The target is a volume per atom of 11.14 Å³ for CuWO4 (P-1), with a tolerance of 0.01 Å³. The strain along [001] under uniaxial stress is varied between runs, each calculated with SOGGA in VASP. At settings other than 0, +1, +2 and +3 %, no runs could be done.

The first run, at 0 %, gives 10.93 Å³.
The current result is too low, and stretching a crystal usually gives it more volume. This fixes the side on which the next setting is chosen. At +1 % the calculation gives 11.00 Å³.
A linear estimate from the last two results places the target near +3.0 %. The run is made at +3 %, the closest available setting, and yields 11.14 Å³.
With this value the tolerance is met, and the search is complete.